I search 11 crystals of space group C2/m for a minimum direct gap of 0.80 eV, within 0.07 eV. Each candidate gets its own PBEsol calculation in VASP.

From earlier calculations, the candidates have the following values of mean nearest-neighbour distance.

```
candidate    mean nearest-neighbour distance (Å)
HfPt2SnS8                                  2.417
Ga4GeO8                                    1.856
K2LaAlTe4                                  3.065
AgBiO2                                     2.066
Zr3Si2O10                                  1.819
ScBiN2                                     2.262
Sc4AlGaN6                                  2.136
Y3Ga4N7                                    2.113
Ca2TaBiO6                                  2.090
Sc3Al3In2N8                                2.106
K4AgAuBi2                                  3.171
```

Among crystals of space group C2/m, a larger mean nearest-neighbour distance mostly goes with a smaller minimum direct gap, according to earlier results. That guides which candidate I try.

1. I start with K2LaAlTe4, which gives 0.35 eV.
2. The value is too low. Next is HfPt2SnS8, with a smaller mean nearest-neighbour distance of 2.417 Å, and it gives 0.83 eV.

That does it: HfPt2SnS8 gives 0.83 eV, within range of 0.80 eV.